Task: among 12 crystals that contain phosphorus, identify one whose volume per atom is 15.755 Å³ to within 0.300 Å³. The volume per atom is obtained with PET-OMAD-S+D3(BJ) calculations in UPET 0.3.1, one crystal at a time.

For every candidate the mean atomic mass is known in advance:

| candidate | mean atomic mass (u) |
|---|---|
| Ga2InAs2P (P3m1) | 72.5 |
| P2O3 (Fd-3m) | 22.0 |
| AlB3P4 (P-43m) | 22.9 |
| Al5GaSb2P4 (Cm) | 47.7 |
| Ga2In3AsP4 (Imm2) | 68.3 |
| Ga4In4AsP7 (Pm) | 64.4 |
| InP (wurtzite) | 72.9 |
| GaInP2 (P-4m2) | 61.6 |
| Al4As3P (Amm2) | 45.5 |
| B4Sb3P (P-43m) | 54.9 |
| AlGa3AsP3 (R3m) | 50.5 |
| Ga2InP3 (P3m1) | 57.9 |

Among crystals that contain phosphorus, a higher mean atomic mass has mostly gone with a larger volume per atom in earlier results, and we use this to choose.

Starting with Al5GaSb2P4, the calculated volume per atom is 22.258 Å³. Too high. We therefore take P2O3, whose mean atomic mass is lower (22.0 u), and obtain 15.720 Å³. That matches the target within the tolerance, and the search is complete after two runs.